### Formation energy among crystals of space group Cm

The question addressed here is which of 11 crystals of space group Cm has a formation energy of -0.234 eV/atom, within 0.030 eV/atom. The formation energy is calculated for one candidate at a time with vdW-DF-C09 in SIESTA. The table below lists the mean nearest-neighbour distance of every candidate, taken from earlier calculations.

```
candidate     mean nearest-neighbour distance (Å)
YAl3N4                                     1.9418
MgZnCd2S4                                  2.4235
GaInBiAs                                   2.6139
Zn2SeS                                     2.3813
MgZnCd2Se4                                 2.5441
TiSn2TeSeS4                                2.5580
Al3B3Sb2N4                                 1.7625
MgZnCd2Te4                                 2.7384
Bi2Sb2Te3Se3                               2.9514
ScGa5N6                                    1.9675
AlB3As2P2                                  2.0761
```

Earlier results for crystals of space group Cm show that those with a larger mean nearest-neighbour distance mostly have a higher formation energy, and this tendency guides the choice of candidates.

Starting with MgZnCd2Se4, the calculated formation energy amounts to -0.724 eV/atom. As the result is too low, Bi2Sb2Te3Se3 is chosen next, its mean nearest-neighbour distance of 2.9514 Å being larger. It produces -0.241 eV/atom. The result matches the target of -0.234 eV/atom, so this crystal is the one sought, found after two runs.